Target: a band gap of 2.46 eV, within 0.10 eV, for one of 12 crystals that contain boron. Calculations are done one at a time with optB88-vdW in CP2K 2026.2. Structures used here were first relaxed at the PBE level. For each candidate the table gives the mean atomic mass, which is known beforehand.

\begin{tabular}{lrr}
\hline
candidate & structure & mean atomic mass (u) \\
\hline
LiAgB2C2 & P-3m1 & 26.74 \\
AlGaB2N4 & P3m1 & 21.79 \\
YB6 & Pm-3m & 21.97 \\
Al2InBN4 & Pm & 29.45 \\
FeNiB2 & Pmn2\_1 & 34.04 \\
B6P & R-3m & 13.69 \\
YAl4BN6 & P3m1 & 24.31 \\
Al2GaB2N5 & R3m & 21.53 \\
Al4GaBN6 & P3m1 & 22.71 \\
ScAl2BN4 & Pm & 20.72 \\
LiAgSi2B2 & P-3m1 & 32.10 \\
GaInBSb3 & Cm & 93.44 \\
\hline
\end{tabular}

Among crystals that contain boron, a higher mean atomic mass mostly goes with a smaller band gap, according to earlier results. The choice follows this. Starting with LiAgSi2B2, the band gap comes out at 0.00 eV. The result is below target. Next comes B6P, whose mean atomic mass is lower at 13.69 u, and it gives 2.52 eV. Match found. The search ends with this crystal.